At which share of Se replaced by S does the density of YCuSeO (P4/nmm) reach 5.7 g/cm³, within 0.1 g/cm³? We answer this with r2SCAN calculations in the unnamed code. Runs are restricted to 0, 25, 50, 75 and 100 %, and no other settings can be requested.

The search begins at 50 %, with a result of 5.9 g/cm³. The result lies above the target. To find the direction, a second run at 100 % follows, giving 5.5 g/cm³.

A straight line through the two latest runs hits the target near 75 %, so the next run is at 75 %. It gives 5.7 g/cm³. This is within the tolerance, so the search ends.